A crystal with a chosen shear modulus among crystals of three elements

Among 12 crystals of three elements, we look for one with a shear modulus of 57.74 GPa, within 4.00 GPa. Each candidate is calculated in turn with PET-OMAD-S+D3(BJ) in UPET. For each candidate, the mean nearest-neighbour distance is already known from previous calculations:

```
candidate,mean nearest-neighbour distance (Å)
Zr3Si3N8 (C2),1.7957
GaB5N6 (P-62m),1.4863
ZnCd3Se4 (P2_1),2.5085
Al2SeS (P-6m2),2.3679
B4As3N (P-43m),1.8186
WMo3O8 (P-6m2),2.0193
Al4GaP5 (Cm),2.3441
YInN2 (R-3m),2.3533
MgSnN2 (I-42d),2.0666
Sr4Se3S (Pm-3m),3.0312
LuInN2 (I4_1/amd),2.2778
ScIn2N3 (Cmc2_1),2.0965
```

The choice of candidate follows a pattern seen earlier for crystals of three elements. Where the mean nearest-neighbour distance is larger, the shear modulus is mostly lower.

The first candidate is Zr3Si3N8, with a shear modulus of 67.97 GPa. Too high. The next candidate should have a larger mean nearest-neighbour distance, so we take WMo3O8 (2.0193 Å). Its result is 57.31 GPa. This crystal is therefore the one sought, and the search ends after two runs.